### Which of the crystals of space group Pmn2_1 has the wanted lattice parameter a

Which of 14 crystals of space group Pmn2_1 has a lattice parameter a of 4.316 Å, within 0.020 Å? The lattice parameter a is calculated for one candidate at a time with Stillinger-Weber in LAMMPS 22 Jul 2025. For each candidate, the mean atomic mass is known in advance, as listed below.

```
candidate,mean atomic mass (u)
HgCdTe2,142
ZnCd2TeSeS,88
Hg2SeS,128
CdHgS2,94
HgCdSe2,118
Zn2SeS,60
ZnCdTe2,108
Cd2SeS,84
ZnHgS2,83
Hg2TeS,140
Cd2TeSe,108
CdZnS2,60
Cd2TeS,96
ZnCdSe2,84
```

The choice is guided by a trend seen in earlier results for crystals of space group Pmn2_1. In these, the lattice parameter a is mostly larger where the mean atomic mass is higher.

1. The first candidate is HgCdSe2. Its lattice parameter a comes out as 4.288 Å.
2. The result falls short of the target. We therefore turn to Hg2SeS, whose mean atomic mass of 128 u is higher. Its value is 4.217 Å.
3. The result for Hg2SeS moved away from the target, against the rule of thumb. The mean atomic mass is evidently not all that counts. The search continues. Since the value is too low, the next candidate should have a higher mean atomic mass. For HgCdTe2 (142 u), the result is 4.575 Å.
4. A straight line through the last two results puts the target at a mean atomic mass of about 132 u. Among the remaining candidates, Hg2TeS comes nearest with 140 u, and it gives 4.322 Å.

This meets the target of 4.316 Å within the tolerance. The crystal sought has been found after four runs.